# Finding the thickness of a film with (0001) faces that gives CdSnO3 (R-3) a chosen band gap

The goal is to find the thickness of a film with (0001) faces that gives CdSnO3 (R-3) a band gap of 1.8 eV, within 0.1 eV. Calculations with PBE in SIESTA are used for this. Before these calculations, all structures were relaxed with LDA. Runs are possible only at the following settings: 4.9, 9.9, 14.8 and 19.7 Å.

I started at 4.9 Å. This gives 2.2 eV.

A value above the target at the end of the range leaves only one direction open. The run with 9.9 Å comes next and gives 1.9 eV.

This value is close enough to 1.8 eV. No further runs are needed.